### Al2O3 (R-3c): adjusting strain along [1-100] under uniaxial stress to reach a set minimum direct gap

This search aimed to find the strain along [1-100] under uniaxial stress that brings the minimum direct gap of Al2O3 (R-3c) to 7.8 eV, within 0.1 eV. All runs used mBJ in VASP 6.6.1. The crystal structures had been relaxed with r2SCAN before these calculations. Runs were only possible at -1.5, 0, +1.5 and +3 %.

The search began at +3 %. The result was 7.6 eV.

After the first run at the end of the range gave too low a value, the only settings left were on one side of it. We ran +1.5 % next. The result was 7.8 eV. With that, the target was met and the search was closed.